Which biaxial strain in the (010) plane gives InAgSn (Cm) an in-plane stress of −1.192 GPa, within 0.100 GPa? Calculations with PBE, carried out in VASP, settle this. Runs can be carried out at -2, -1, +1 and +2 %, and at no other setting.

Starting at +1 %, the calculation returns 0.510 GPa.
So far the value is too high. The relevant fact is that more stretching needs more tensile stress. Accordingly, −2 % is tried next. Its result is −1.247 GPa.
At −2 %, the value of −1.247 GPa lies close enough to −1.192 GPa. The search is complete after two runs.
An interpolation between the runs places the exact value of −1.192 GPa near −1.91 %.